At which biaxial strain in the (0001) plane does the band gap of AlN (wurtzite) reach 5.24 eV, within 0.04 eV? We answer this with a series of HSE06 calculations in VASP 6.6.1. All structures had previously been relaxed with PBEsol, a different method from the one used for the properties. Only the settings -1.2, 0, +1.2 and +2.4 % were available for the calculations, and any answer must be drawn from them.

At 0 %, the initial run gives 5.49 eV. This is too high, and a single run does not show which way to go, so a second run is made at -1.2 %. It gives 5.75 eV. Following a linear estimate of about +1.2 % from the last two runs, we take the closest available setting, +1.2 %, which gives 5.23 eV. The result falls within the tolerance, which ends the search after three runs.